### Which of the crystals that contain zinc has the band gap we want?

The question is which of 14 crystals that contain zinc has a band gap of 1.79 eV, to within 0.20 eV. To answer it, we calculate the band gap candidate by candidate, using HSE06@PBE in GPAW. A different method, PBEsol, was used earlier to relax the crystal structures.

The mean atomic mass is already known for every candidate. Here it is:

| candidate | mean atomic mass (u) |
|---|---|
| Rb2BaZnF6 (P4/mmm) | 48.8 |
| ZrZn2GeO6 (R3) | 39.1 |
| Zn2TeSe (Cm) | 84.3 |
| MgZn7Se8 (Pm) | 69.6 |
| Mg5ZnSe6 (Cmmm) | 55.1 |
| ZnCdGePbO6 (R3) | 55.4 |
| Li2Zn2SbP (P-4m2) | 49.6 |
| ZnTe (P6_3mc) | 96.5 |
| LaZn2SbO6 (R-3) | 48.7 |
| MgZn3O4 (Pmm2) | 35.6 |
| SrZn2As2 (P-3m1) | 73.6 |
| MgZnAs2O7 (C2) | 32.0 |
| Mg3ZnS2O2 (Cmmm) | 29.3 |
| MgZnCd2Te4 (P222_1) | 103.1 |

Here is a helpful pattern from earlier results: among crystals that contain zinc, the band gap mostly falls as the mean atomic mass rises. So we let the mean atomic mass guide our choice.

1. First we calculate Mg3ZnS2O2 and get a band gap of 3.67 eV.
2. Since the result is too high, the next candidate should have a higher mean atomic mass. We take ZnCdGePbO6 (55.4 u) and get 1.99 eV.

This crystal matches the target of 1.79 eV, so we are done after two runs.